Finding a target formation energy among crystals that contain zirconium

The target is a formation energy of −0.582 eV/atom, with a tolerance of 0.040 eV/atom, among 11 crystals that contain zirconium. Each candidate is calculated separately with PET-OMat-S in UPET 0.3.1.

Earlier calculations give the mean nearest-neighbour distance for every candidate, listed below.

\begin{tabular}{lrr}
\hline
candidate & structure & mean nearest-neighbour distance (Å) \\
\hline
ZrNb2N3 & I4/mmm & 2.20 \\
Zr2SiGeS2 & P-4m2 & 2.64 \\
ZrNb3Si4 & Pm & 2.54 \\
Zr3TiZnAl3 & Pm & 2.89 \\
Zr2Fe8WMo & P3m1 & 2.53 \\
ZrHfCN & P3m1 & 2.30 \\
ZrTiCN & R3m & 2.22 \\
ZrHf2TiWN5 & Imm2 & 2.20 \\
ZrHfPd2Sn2 & P-4m2 & 2.76 \\
ZrRuN2 & C2/m & 2.16 \\
ZrGe & NiAs type & 2.79 \\
\hline
\end{tabular}

In earlier results for crystals that contain zirconium, the mean nearest-neighbour distance and the formation energy mostly rise together. A larger mean nearest-neighbour distance therefore points to a higher formation energy, and that guides the choice.

The search begins with ZrTiCN, which gives −1.339 eV/atom. The result is below the target, so I moved to a crystal with a larger mean nearest-neighbour distance, namely Zr2SiGeS2 at 2.64 Å. It gives −1.190 eV/atom. That is too low, so the next pick has a larger mean nearest-neighbour distance: Zr3TiZnAl3, with 2.89 Å. It gives −0.374 eV/atom. A straight line through the last two results puts the target at a mean nearest-neighbour distance of about 2.83 Å. Of the remaining candidates, ZrGe comes closest with 2.79 Å, and it gives −0.592 eV/atom. With this result inside the tolerance, the search is complete after four runs.